Which of 11 crystals that contain silicon has a band gap of 2.5 eV, within 0.3 eV, is determined by calculating the band gap of one candidate at a time with HISS in the unnamed plane-wave code. Before these calculations, all structures were relaxed with HSE06.

The following table lists the mean atomic mass, already known, for each candidate.

```
candidate,structure,mean atomic mass (u)
Li2HgSiSe4,Ama2,69.80
ZnCuAgSiTe4,I-4,96.91
MgSiO3,Cmcm,20.08
MnCuAgSiTe4,I-4,95.60
Li2HgSiSe4,I-42m,69.80
SiO2,C222_1,20.03
CuAgHgSiTe4,I-4,113.81
SiS2,C222_1,30.74
SiSe2,C222_1,62.01
Ag2SiSe3,Cmc2_1,80.12
Li2HgSiSe4,Aem2,69.80
```

The selection relies on a trend seen in earlier results for crystals that contain silicon: a higher mean atomic mass mostly accompanies a smaller band gap. The first calculation, for MgSiO3, gives 8.4 eV. This is above the target, so a crystal with a higher mean atomic mass is taken next: MnCuAgSiTe4, with a mean atomic mass of 95.60 u. It gives 1.7 eV. A straight line through the last two results places the target at a mean atomic mass of about 86.58 u. Of the remaining candidates, Ag2SiSe3 comes closest, at 80.12 u, and gives 2.0 eV. The last two results, taken on a straight line, reach the target at a mean atomic mass of approximately 54.32 u. The candidate closest to this value is SiSe2 (62.01 u), for which the result is 3.3 eV. The result is too high. The next candidate therefore has a higher mean atomic mass: Li2HgSiSe4 (Ama2), at 69.80 u, which gives 2.4 eV. With this result the target of 2.5 eV is met within the tolerance, and the search among the crystals ends here.